## Reaching a wanted density in Al2GaAs3 (Imm2): a scan of the pressure

The aim is to find the pressure at which the density of Al2GaAs3 (Imm2) reaches 4.400 g/cm³, within 0.020 g/cm³. Calculations with LDA in GPAW 26.7.0 are used to answer this. At settings other than 0, 1.5, 3, 4.5 and 6 GPa, no runs could be done.

We start at 4.5 GPa, which gives 4.545 g/cm³.

Up to this point the value was too high. It is known that pressure raises the density, so the search moved to 1.5 GPa and obtained 4.393 g/cm³.

The run at 1.5 GPa gives 4.393 g/cm³, which meets the target of 4.400 g/cm³. In total, two runs were needed.

By interpolation between the runs, exactly 4.400 g/cm³ corresponds to about 1.64 GPa.